Which of 8 crystals of four elements has an effective hole mass of 1.29 mₑ, to within 0.04 mₑ? To find out, the effective hole mass is calculated for one candidate at a time with rSCAN in VASP 6.6.1. Before any of these values were calculated, the structures were relaxed using PBEsol. The table that follows sets out the band gap for each candidate, taken from earlier calculations.

```
candidate,structure,band gap (eV)
Ba2ZrSnO6,P4/mmm,2.88
AgBiTeSe,R3m,0.74
Al3Ga3InP7,Cm,1.78
LuScAl2O6,P-3m1,4.78
Be2Cd4Se3S3,P3m1,1.49
ScAl2BiO6,P-3m1,2.37
Cr2AlSbSe6,R3,0.78
AgBi2S3Br,P2_1/m,0.92
```

For crystals of four elements, past results indicate that the band gap and the effective hole mass tend to rise together. A larger band gap therefore points to a larger effective hole mass, which informs the next choice.

1. First up is Be2Cd4Se3S3: its effective hole mass comes out at 0.49 mₑ.
2. The last result is too low. Going to a larger band gap means Ba2ZrSnO6, with 2.88 eV, and its result is 1.26 mₑ.

This is the crystal being sought, so the search ends here.